**The minimum direct gap of crystals of three elements: a search for a target value**

Among 13 crystals of three elements, which one has a minimum direct gap of 3.13 eV, within 0.09 eV? To answer this, we calculate the minimum direct gap with PBE in VASP, one candidate after another.

Each candidate's formation energy is available from earlier calculations. These values appear in the table that follows.

\begin{tabular}{lrr}
\hline
candidate & structure & formation energy (eV/atom) \\
\hline
Mg2AsF & R3m & -1.35 \\
Hf3Ti3N8 & Imm2 & -1.48 \\
Mg4Te3Se & P3m1 & -0.96 \\
MgSiAs2 & I-42d & -0.31 \\
Rb3TiF7 & P4/mbm & -3.15 \\
YGa3N4 & R-3m & -0.32 \\
Pb5Te4S & I4/mmm & -0.41 \\
HfCdSb2 & P3m1 & -0.02 \\
LaNbO4 & P2\_1/c & -3.07 \\
LiTaO3 & Pnma & -2.62 \\
YAl5N6 & R32 & -1.24 \\
Cd2HgS3 & P3m1 & -0.46 \\
Mg2ZnS3 & P-3m1 & -1.11 \\
\hline
\end{tabular}

We draw on earlier results for crystals of three elements. In these, a higher formation energy usually comes with a smaller minimum direct gap. The search is guided accordingly.

First, Hf3Ti3N8 is calculated. Its minimum direct gap is 0.95 eV. The result lies below the target. We therefore turn to a crystal with a lower formation energy: Rb3TiF7, at -3.15 eV/atom. Its value is 3.12 eV. With this result the target is met. The search ends here.